## Hunting for a particular electron affinity among films with (110) faces

We look for a crystal with an electron affinity of 4.602 eV, within 0.200 eV, among 14 films with (110) faces, calculating one candidate after another with r2SCAN in VASP 6.6.1.

The table that follows sets out the band gap for each candidate, taken from earlier calculations.

```
candidate       crystal structure    film  band gap (eV)
InAgSe2(110)                I-42d  10.9 Å            1.3
ZnO(110)                rock salt   9.0 Å            0.5
PaYO4(110)               I4_1/amd   3.8 Å            3.4
SrCl2(110)               fluorite  17.1 Å            5.3
SnSeS(110)                   Imma   5.3 Å            1.3
Rb2SiF6(110)                Fm-3m   5.9 Å            7.7
TiO2(110)                  rutile  13.0 Å            2.5
ThSiO4(110)              I4_1/amd   5.0 Å            4.4
Li3ICl2(110)               I4/mmm   5.5 Å            5.9
Cs2TlMoF6(110)              Fm-3m  13.5 Å            1.7
Ba2S3(110)                 I4_1md   8.3 Å            2.5
Ga3AsN2(110)               Cmc2_1  10.3 Å            1.5
Cs2IBr(110)                P4/mmm  15.5 Å            4.4
Cs2PtBr6(110)               Fm-3m  15.0 Å            1.6
```

The choice is guided by what earlier results show for films with (110) faces: those with a larger band gap mostly have a smaller electron affinity.

Beginning with Ba2S3(110), we obtain an electron affinity of 2.120 eV.

Since the value is below the target, a crystal with a smaller band gap comes next. ZnO(110), whose band gap is 0.5 eV, yields 4.825 eV.

Since the value is above the target, a crystal with a larger band gap comes next. InAgSe2(110), whose band gap is 1.3 eV, yields 4.566 eV.

That settles it: this is the crystal that meets the target of 4.602 eV.